The question is at what share of Cu replaced by Ag the mean nearest-neighbour distance of CuI (zinc blende) reaches 2.592 Å, to within 0.007 Å. It is answered by calculations with PET-OMAD-S in UPET. Worth bearing in mind that runs are limited to 0, 25, 50, 75 and 100 %.

At 0 % the calculation returns 2.579 Å.
As the opening run used the end-most setting and the result was too low, the search can only go one way from here. 25 % gave 2.614 Å.
Closing this one unmatched. 0 % is the closest result (2.579 Å), but like its neighbour it sits outside the tolerance. Since 2.592 Å lies between the results for 0 % and 25 %, a straight-line estimate puts it at about 9 %.